At what pressure does the lattice parameter a of MnPt3 (Cu3Au type) reach 3.84 Å, within 0.01 Å? We answer this with PBEsol calculations in VASP 6.6.1. Runs are limited to 0, 3, 6 and 12 GPa, and no intermediate settings are available.

A first calculation is made at 0 GPa and gives 3.87 Å. Physically, pressure usually shortens the lattice parameters. As the value so far is too high, the next run was made with 6 GPa, which yields 3.84 Å. With this, the target of 3.84 Å is met within the tolerance, and the search stops here.